I looked for a crystal among 10 crystals of three elements with an effective electron mass of 0.179 mₑ, give or take 0.020 mₑ. Each candidate was calculated in turn with SCAN in GPAW 26.7.0. I used structures that had already been relaxed with r2SCAN.

For each candidate, the minimum direct gap from earlier calculations is as follows.

```
candidate         structure  minimum direct gap (eV)
CsSnI3     cubic perovskite                     0.45
SiSn3O8                Immm                     2.21
PbZrO3     cubic perovskite                     2.72
LuGaO3             P6_3/mmc                     3.17
CsPbI3     cubic perovskite                     1.56
Na3ScF6               Fm-3m                     6.52
Na3AlF6               Fm-3m                     6.95
AlGeP                  P3m1                     1.33
MgGeO2                 R-3m                     1.86
CsGeI3     cubic perovskite                     0.55
```

Earlier results for crystals of three elements show that those with a larger minimum direct gap mostly have a larger effective electron mass. I used this to guide the choice.

I started with CsGeI3, which gives 0.092 mₑ.

To bring the value up I chose CsPbI3, with a larger minimum direct gap (1.56 eV). It gives 0.171 mₑ.

This crystal is the match, and the search is finished after two runs.